Problem: at which biaxial strain in the (0001) plane does the band gap of WMoSe2S2 (P3m1) reach 0.248 eV, to within 0.020 eV? This is answered by calculations with LDA in Elk. All structures were first relaxed using PBE+D3(BJ). Only 0, +1.5, +3 and +4.5 % may be used as settings for the runs.

Starting at 0 %, the calculation gives 0.664 eV. The first run, at the outermost setting, gave a value that is too high. With that, the search can only move in one direction. Next comes +1.5 %, with a result of 0.646 eV. Not far enough yet. Going on to +3 % gives 0.455 eV. A linear estimate from the last two runs puts the target near +4.6 %. We take the closest setting, +4.5 %, and obtain 0.242 eV. The result agrees with the target of 0.248 eV within the tolerance, so no further runs are needed.